I wanted to find the biaxial strain in the (0001) plane at which SiC (P6_3mc) has a band gap of 2.063 eV (tolerance 0.030 eV), so I ran VASP 6.6.1 with LDA at several settings. Before these calculations I had relaxed the crystal structures with PBE. Runs are possible only at 0, +1.2, +2.4 and +3.6 %.

My first run, at 0 %, gave 2.167 eV. The value from my first run was too high, and that run had used the last setting available in that direction. That left one side only, so I tried +2.4 % and got 1.989 eV. Following a straight line through the last two results, I expected the target near +1.4 %. So I tried +1.2 %, the nearest setting, and got 2.150 eV. I could not find a setting within the tolerance. The target, 2.063 eV, lies between what I got for +1.2 % and for +2.4 %, which are next to each other in the list. +2.4 % is closer, with 1.989 eV, and linear interpolation suggests the target would be reached near +1.8 %.